For Si4GeC5 (R3m), we search for the pressure that gives a lattice parameter c of 50.7077 Å, with a tolerance of 0.0400 Å. The calculations use rev-vdW-DF2 in VASP. Calculations are limited to this set: 0, 1.5, 3 and 6 GPa.

The first run, at 0 GPa, gives 50.9479 Å. A value that is too high has to be corrected, and because pressure usually shortens the lattice parameters, the correction means going to 3 GPa. That run gives 50.4924 Å.

Fitting a straight line to the last two points gives about 1.6 GPa. The closest setting we can use is 1.5 GPa, with a result of 50.7178 Å. That falls within the tolerance, so the search is finished.